To find which of 12 indium-doped crystals reaches a change in volume per atom of 2.66 % (within 0.20 %), candidates were run one by one with PBE in Quantum ESPRESSO 7.5. From earlier calculations, the distance to the site's neighbours of each candidate is:

```
candidate	crystal structure	defect	mean distance to neighbours (Å)
PbTe	rock salt	In-doped, cell of 32 atoms	3.228
Si3N4	I-43d	In-doped, cell of 28 atoms	2.079
WN	P6_3/mmc	In-doped, cell of 32 atoms	2.401
Mg2Ge	antifluorite	In-doped, cell of 24 atoms	2.836
LaAl2Ge2	P-3m1	In-doped, cell of 30 atoms	2.704
SiGeSn2	R3m	In-doped, cell of 28 atoms	2.727
WSi2	I4/mmm	In-doped, cell of 27 atoms	2.718
SrZrO3	cubic perovskite	In-doped, cell of 40 atoms	2.131
ZnGa2O4	spinel	In-doped, cell of 28 atoms	2.158
SiGe3O8	Cmmm	In-doped, cell of 48 atoms	2.086
ZrHfSi2O8	I-4m2	In-doped, cell of 48 atoms	1.985
La2SnPbO6	R-3	In-doped, cell of 40 atoms	2.461
```

Within indium-doped crystals, the distance to the site's neighbours and the change in volume per atom have tended to move in opposite directions: those with a larger distance to the site's neighbours mostly have a smaller change in volume per atom. This informs the choice.

Starting with In-doped ZrHfSi2O8 gives a change in volume per atom of 3.03 %. That is too high, so a crystal with a larger distance to the site's neighbours is next: In-doped Si3N4, with a distance to the site's neighbours of 2.079 Å. It gives 4.73 %. Contrary to the trend, In-doped Si3N4 moves the result away from the target. The search proceeds with distance to the site's neighbours as a rough guide only. With the result too high, the search moves to In-doped La2SnPbO6, whose distance to the site's neighbours is 2.461 Å, a larger value. It yields -1.52 %. The next choice follows a straight line through the last two results, which reaches the target at a distance to the site's neighbours near 2.206 Å. Nearest remaining is In-doped ZnGa2O4 (2.158 Å), with 2.68 %. That matches the target of 2.66 %, and the search ends after four runs.